Which strain along [0001] under uniaxial stress sets the band gap of Al2GaInO6 (R3) to a given value

Question: at what strain along [0001] under uniaxial stress does the band gap of Al2GaInO6 (R3) reach 4.970 eV, within 0.006 eV? I answered this with HSE06@PBE calculations in GPAW. Geometries come from an earlier relaxation with r2SCAN. Only -2, -1, 0, +1 and +2 % can be run, and nothing in between.

Starting at 0 % gives 4.989 eV.

Above the target, and one run cannot tell which way to move. At −1 %: 5.006 eV.

From a linear estimate the target lies at about +1.1 %, so next is +1 %, the closest available. It gives 4.958 eV.

Result: no match. The neighbouring settings 0 % and +1 % straddle 4.970 eV, and neither is within the tolerance. +1 % is nearest, at 4.958 eV, and a linear estimate between them places the target at about +0.6 %.